Which of 11 crystals of space group P2/m has a net spin moment per atom of 1.12 μB, within 0.04 μB? This is found by calculations with r2SCAN in VASP 6.6.1, one candidate at a time. Values of volume per atom from earlier calculations are available for all candidates. They are shown here.

```
candidate	volume per atom (Å³)
CoAu3Sn4	21.20
TiNbV2O8	10.57
CrNiPdPt	13.93
CoCuPd2O4	10.65
TiV3O8	9.97
Al7Co5Pt2	12.27
MnNiPdPt	13.97
MnGaTe2I	31.64
MnGaS2I	24.91
Co4NiCu2Pt	11.74
Li4CrFe3O8	8.97
```

For crystals of space group P2/m, earlier results indicate that a larger volume per atom mostly goes with a smaller net spin moment per atom. The candidates are chosen with this in mind.

For TiV3O8, taken first, a net spin moment per atom of 0.25 μB is found. The result is too low. A smaller volume per atom is therefore sought. Li4CrFe3O8 is chosen (8.97 Å³), and it gives 1.12 μB. The crystal sought has therefore been found.